A value of the pressure is sought for which CoPtSi2 (Pm) has a lattice parameter c of 11.7011 Å, within 0.0100 Å. The lattice parameter c is calculated with PBEsol using VASP 6.6.1. No settings other than 0, 3, 6 and 12 GPa are available for runs.

The search is begun at 0 GPa, where 11.7604 Å is found. So far the value is too high. It is known that pressure usually shortens the lattice parameters, and the search is therefore moved to 3 GPa, where 11.7034 Å results. The result agrees with the target, 11.7011 Å, to within the tolerance. The search is therefore stopped.